### Search over biaxial strain in the (001) plane for a chosen strain normal to the plane in AlGaNi6 (P4/mmm)

At which biaxial strain in the (001) plane does the strain normal to the plane of AlGaNi6 (P4/mmm) come to -2.80 %, within 0.30 %? Calculations with PBEsol in VASP are used to answer this. Calculations are available only at the following settings: -2, -1, +1 and +2 %.

The search begins at -1 %, which gives 1.28 %. Because a crystal that is stretched in a plane usually gets thinner across it, a value that is too high points the search towards +1 %, where the result is -1.29 %. A linear estimate from the last two runs puts the target at about +2.2 %. The closest setting available is +2 %, and it gives -2.66 %. This meets the target: at +2 % the value is -2.66 %.

The table below lists every run described above, in the order in which it was carried out.

```
strain (%)  normal strain (%)
-1                       1.28
1                       -1.29
2                       -2.66
```